Tuning the lattice parameter a of V3Sn (Pm-3n) through the share of V replaced by Nb

At which share of V replaced by Nb does V3Sn (Pm-3n) attain a lattice parameter a of 5.1951 Å within 0.0200 Å? I address this question with PET-MAD-S 1.6 in UPET 0.3.1. Calculations were feasible at 0, 16.7, 66.7, 83.3 and 100 % and at no other setting.

A first calculation at 83.3 % results in 5.2550 Å. This is too high, and a single run does not show which direction to take, so I run a second calculation at 16.7 %. It gives 4.9977 Å. Following a straight line through the last two runs, the target should lie near 68 %. The nearest available setting, 66.7 %, gives 5.1923 Å. The result agrees with 5.1951 Å within the tolerance, which concluded the search. In total I made three runs.